The aim is to find, among 12 crystals that contain molybdenum, a crystal whose mean nearest-neighbour distance is 1.867 Å within 0.040 Å. We calculate one candidate after another, using PET-OMat-S in UPET.

The mean atomic mass needs no new calculation. The values for all candidates are these:

| candidate | mean atomic mass (u) |
|---|---|
| WMoP2O10 (P4mm) | 36 |
| TiNb2Mo3 (P4/mmm) | 87 |
| W3MoO12 (Pmm2) | 52 |
| Ta2Mo4CN5 (P3m1) | 69 |
| NbCo6Mo (P4/mmm) | 68 |
| VMo4Si2Ge (I4/mcm) | 70 |
| NbMo2 (P-3m1) | 95 |
| W3MoSi4Ge4 (I4mm) | 88 |
| CuPtMo2 (P4mm) | 113 |
| Mo2N (I4_1/amd) | 69 |
| CaZrMoO6 (P312) | 36 |
| WMoO6 (P4/n) | 47 |

Among crystals that contain molybdenum, a higher mean atomic mass has mostly gone together with a larger mean nearest-neighbour distance in earlier results. This helps us decide which candidate to try. We start with CuPtMo2, which gives 2.648 Å. The value is too high. NbCo6Mo has a lower mean atomic mass, namely 68 u, so it comes next, giving 2.526 Å. The result is above the target, so we pick a crystal with a lower mean atomic mass. WMoP2O10, at 36 u, gives 1.635 Å. Drawing a straight line through the last two points, we expect the target at a mean atomic mass of roughly 44 u. WMoO6, with 47 u, is nearest among those left. Its result is 1.838 Å. The value agrees with the target within the tolerance, and the search is complete after four runs.